The aim is the pressure giving MnGaPd2 (Heusler) a mean nearest-neighbour distance of 2.659 Å, within 0.004 Å, found by MACE-MPA-0 calculations in MACE. Values exist only at 0, 5, 10 and 20 GPa, with no intermediate settings.

Initially, at 0 GPa, the value is 2.688 Å. The result is too high, and because pressure usually brings the atoms closer together, the correction points toward 10 GPa. The run there gives 2.639 Å. A linear estimate places the target at about 5.9 GPa. The run at the nearest setting, 5 GPa, yields 2.662 Å. This meets the target within the tolerance and concludes the search.